Which of 15 crystals of space group Amm2 that contain arsenic has a shear modulus of 19 GPa, within 2 GPa? The shear modulus is calculated for one candidate at a time, with PET-OMat-S in UPET.

The formation energy of every candidate is known from earlier calculations. Here they are.

```
candidate,formation energy (eV/atom)
Mg6SnAs,-0.11
Al4SbAs3,-0.37
Hf2Ni8As3P,-0.56
Al4As3P,-0.51
Al4AsP3,-0.59
Ga3InSbAs3,-0.20
Ga3InSb3As,-0.16
AlIn3BiAs3,-0.14
Al3BSbAs2P,-0.24
Ga4SbAs3,-0.26
Al4SbAs2P,-0.39
B8SbAsP6,-0.22
In4SbAs2P,-0.17
Na4Au2SbAs,-0.48
Al4SbAsP2,-0.42
```

A rule from earlier results applies to crystals of space group Amm2 that contain arsenic. Those with a higher formation energy mostly have a lower shear modulus. So the formation energy guides the choice.

The search begins with Al4As3P. It gives 41 GPa. The value is above the target. Next is Al4SbAs3, with a higher formation energy of -0.37 eV/atom. It gives 36 GPa. That is too high. So a crystal with a higher formation energy comes next: Ga4SbAs3, whose formation energy is -0.26 eV/atom. It gives 34 GPa. Too high. We move to a higher formation energy and pick In4SbAs2P (-0.17 eV/atom). The result is 23 GPa. The linear estimate is a formation energy of about -0.14 eV/atom. Nearest among the rest is AlIn3BiAs3, with -0.14 eV/atom. Its result is 22 GPa. Above target, so the search turns to a higher formation energy. Mg6SnAs has -0.11 eV/atom and gives 11 GPa. After six runs, no match has turned up. The guiding rule, together with these results, places the wanted formation energy between -0.14 eV/atom and -0.11 eV/atom. No candidate left to try lies inside that window. Of all the crystals computed, AlIn3BiAs3 came nearest, with 22 GPa.